The biaxial strain in the (0001) plane is sought at which the minimum direct gap of AlSb (wurtzite) comes to 1.033 eV, within 0.010 eV. The minimum direct gap is calculated with PBE in GPAW 26.7.0. Given: calculations can be carried out at -0.5, 0, +0.5 and +1 % and at no intermediate or further setting.

The first run is at 0 % and gives 0.960 eV. The result falls short of the target. To find the direction, a second run is made at +0.5 %, giving 0.890 eV. A straight line through the last two runs reaches the target at about -0.52 %. The nearest available setting is -0.5 %, which gives 1.030 eV. That meets the target of 1.033 eV within the tolerance, so no further run is needed.

Each run described above appears below, listed in the order it was made.

| strain (%) | minimum direct gap (eV) |
|---|---|
| 0 | 0.960 |
| 0.5 | 0.890 |
| -0.5 | 1.030 |